A search among films that contain caesium for a prescribed density of states near the Fermi level

From a pool of 8 films that contain caesium, one candidate at a time is calculated with PBEsol in the unnamed code, with the goal of finding a density of states near the Fermi level of 1.360 states/eV per atom to within 0.040 states/eV per atom.

The mean nearest-neighbour distance of each candidate, known from earlier calculations, is listed below.

<table>
<tr><th>candidate</th><th>crystal structure</th><th>film</th><th>mean nearest-neighbour distance (Å)</th></tr>
<tr><td>CsCd4As3(11-20)</td><td>R-3m</td><td>6.7 Å</td><td>2.775</td></tr>
<tr><td>CsCuBrCl2(100)</td><td>Cmcm</td><td>14.5 Å</td><td>2.645</td></tr>
<tr><td>CsKNF(100)</td><td>–</td><td>7 Å, K at the surface</td><td>2.297</td></tr>
<tr><td>CsRbSbCl6(111)</td><td>–</td><td>12 Å, Cs at the surface</td><td>2.744</td></tr>
<tr><td>CsKRhF6(10-10)</td><td>–</td><td>10 Å, Cs at the surface</td><td>2.123</td></tr>
<tr><td>Cs2NF(100)</td><td>Imm2</td><td>5.6 Å</td><td>2.475</td></tr>
<tr><td>CsSeO4(001)</td><td>I4_1/amd</td><td>10.9 Å</td><td>1.894</td></tr>
<tr><td>CsAgF3(100)</td><td>I4/mcm</td><td>6.3 Å</td><td>2.212</td></tr>
</table>

In the case of films that contain caesium, earlier work shows that a larger mean nearest-neighbour distance is largely associated with a lower density of states near the Fermi level, and the search is steered accordingly.

The first candidate, CsKNF(100), gives a density of states near the Fermi level of 0.843 states/eV per atom. With the value too low, a smaller mean nearest-neighbour distance is sought, and CsSeO4(001) (1.894 Å) is selected. It returns 1.372 states/eV per atom. As this matches the target within the tolerance, the crystal sought has been found and the search terminates.